**Searching crystals of space group Pnma for a target maximum zone-centre phonon frequency without LO shift**

This memo tracks a search through 11 crystals of space group Pnma for a maximum zone-centre phonon frequency without LO shift of 1266.80 cm⁻¹, within 70.00 cm⁻¹. Each candidate is run separately with PBEsol in VASP. Earlier calculations give the following volume per atom for each candidate.

| candidate | volume per atom (Å³) |
|---|---|
| KNaTe | 33.22 |
| HfPtSi | 15.75 |
| LaSi | 24.76 |
| CsCSN | 25.61 |
| PtGe | 16.17 |
| TlAgS | 22.96 |
| YbH2 | 10.70 |
| NiSn | 16.19 |
| AlHO2 | 7.30 |
| Mg2Ge | 19.87 |
| MoP | 14.17 |

Earlier work on crystals of space group Pnma gives a useful rule of thumb: larger volume per atom, mostly lower maximum zone-centre phonon frequency without LO shift. That is what steers the next pick. First up is TlAgS, with a maximum zone-centre phonon frequency without LO shift of 276.95 cm⁻¹. That is too low, so we move to a crystal with a smaller volume per atom: MoP, at 14.17 Å³. It gives 414.11 cm⁻¹. Since the value is too low, we try AlHO2, which has a smaller volume per atom of 7.30 Å³. Result: 2594.48 cm⁻¹. From the last two runs, a linear estimate suggests a volume per atom near 11.48 Å³. YbH2 is closest among the rest at 10.70 Å³, and it comes out at 1233.32 cm⁻¹. So this is the one, and the search ends here.